SevenNet-0 calculations in SevenNet, one candidate at a time, are used to find which of 11 crystals of space group P4/mmm that contain bromine reaches a mean nearest-neighbour distance of 3.15 Å within 0.05 Å.

Known values of mean atomic mass for all candidates are given below.

```
candidate  mean atomic mass (u)
Sc2PBr                     50.2
KSnI2Br                    98.3
Li6BrClO2                  18.9
SrCaPBr                    59.6
Cs2IBr                    118.2
Tl2BrF                    126.9
Li4BrCl3                   26.8
Ag6BrClO2                  79.5
Na6IBrO2                   37.7
K4HBr3                     49.6
K2IBr                      71.2
```

The choice is guided by earlier results for crystals of space group P4/mmm that contain bromine: those with a higher mean atomic mass mostly have a larger mean nearest-neighbour distance.

The first candidate, Li4BrCl3, gives 2.84 Å. The value is too low. K4HBr3, with a higher mean atomic mass (49.6 u), gives 3.18 Å. This crystal is the one sought, and the search ends.